**Choosing the biaxial strain in the (100) plane for a target mean nearest-neighbour distance in MnRuP2 (P2_1/m)**

We want to know at what biaxial strain in the (100) plane the mean nearest-neighbour distance of MnRuP2 (P2_1/m) comes to 2.2644 Å, give or take 0.0010 Å. To find out, we run PBEsol in VASP. You can pick from -4.5, -3, -1.5 and 0 %, and no other settings are possible for the runs.

The first setting is 0 %, which gives 2.2768 Å. It helps to remember that stretching a crystal usually moves its atoms apart. Our value is too high, so -3 % is the next setting on the right side, and it gives 2.2647 Å. That falls within the tolerance, so the search is finished.